This search goes through 11 films that contain gallium to find an electron affinity of 3.98 eV, within 0.04 eV. One candidate is calculated at a time, using rSCAN in VASP. Before these calculations, the structures had been relaxed with PBE. Earlier calculations give the band gap for each candidate, as listed below.

| candidate | crystal structure | film | band gap (eV) |
|---|---|---|---|
| AgGaS2(110) | I-42d | 6.1 Å | 2.22 |
| GaAlN2(11-20) | R3m | 9.5 Å | 2.32 |
| GaInBiAs(11-20) | R3m | 8.9 Å | 0.69 |
| GaAl3N4(11-20) | P3m1 | 7.9 Å | 2.74 |
| AlGa2P2N(010) | Cm | 7.3 Å | 2.04 |
| Ga3In2As5(100) | Imm2 | 8.4 Å | 1.24 |
| AlGaPN(11-20) | P3m1 | 7.1 Å | 1.35 |
| GaP(0001) | R-3m | 6.4 Å | 2.02 |
| GaAgSbCl(11-20) | R3m | 8.7 Å | 1.70 |
| GaSb(110) | zinc blende | 13.2 Å | 0.59 |
| AlGa2SbAs2(11-20) | P3m1 | 10.4 Å | 0.98 |

Among films that contain gallium, a larger band gap mostly goes with a smaller electron affinity, according to earlier results. The search uses this as a guide. For a start, GaP(0001) is taken. Its electron affinity is 3.07 eV. That is too low, so the next candidate has a smaller band gap: GaSb(110), with 0.59 eV. It gives 4.16 eV. Joining the last two results by a straight line suggests a band gap of about 0.83 eV. GaInBiAs(11-20), at 0.69 eV, is the nearest remaining candidate and gives 4.00 eV. That settles it: this is the crystal that was looked for.